# Reaching a target density in Al4SbAs3 (Amm2) by adjusting the share of As replaced by P

The target is a density of 3.5 g/cm³ for Al4SbAs3 (Amm2), with a tolerance of 0.1 g/cm³. Runs with PBE in VASP 6.6.1 are made at different values of the share of As replaced by P until it is met. The accessible settings are limited to 0, 33.3, 66.7 and 100 %.

The search begins at 100 %, which yields 2.9 g/cm³.

The opening run, at an outermost setting, returned a value below the target. All remaining candidates lie on one side of it. The search continues with 33.3 %, which gives 3.5 g/cm³. This result is within the tolerance. No further run is needed.